Among 12 crystals that contain bismuth, you look for an elastic constant C12 of 75.5 GPa, with a tolerance of 2.0 GPa. The calculations run one by one in VASP with PBE.

Earlier calculations give the formation energy for every candidate. We collect these values in the following table.

| candidate | structure | formation energy (eV/atom) |
|---|---|---|
| Al3BiSb2 | I-4m2 | -0.08 |
| KHf2BiO6 | P4/mmm | -2.64 |
| Cs2Mg2BiSb | P4mm | -0.53 |
| Sr6BiAsN2 | Fm-3m | -0.87 |
| Ga3BiP2 | I-4m2 | -0.17 |
| GaBi3Br3 | Pm-3m | -0.23 |
| Sr4Bi2O | I4/mmm | -1.49 |
| Mg2CdBiCl3 | P4/mmm | -0.93 |
| NaTi2BiO6 | P4mm | -2.45 |
| BaLiBi | P-6m2 | -0.80 |
| SnPbBi2O6 | R-3 | -1.27 |
| LuPtBi | half-Heusler | -1.00 |

The choice follows a trend from earlier results for crystals that contain bismuth. Where the formation energy is higher, the elastic constant C12 is mostly lower.

The first candidate is SnPbBi2O6, and its elastic constant C12 comes out as 62.5 GPa. The value is too low. Next is Sr4Bi2O, whose formation energy of -1.49 eV/atom is lower, and the result is 19.3 GPa. Sr4Bi2O goes against the rule of thumb and takes the value further from the target. Clearly the formation energy alone does not decide, and you carry on. Since the value falls short of the target, KHf2BiO6 comes next, with a lower formation energy of -2.64 eV/atom. It gives 76.8 GPa. The value is close enough to 75.5 GPa, so this crystal is the answer.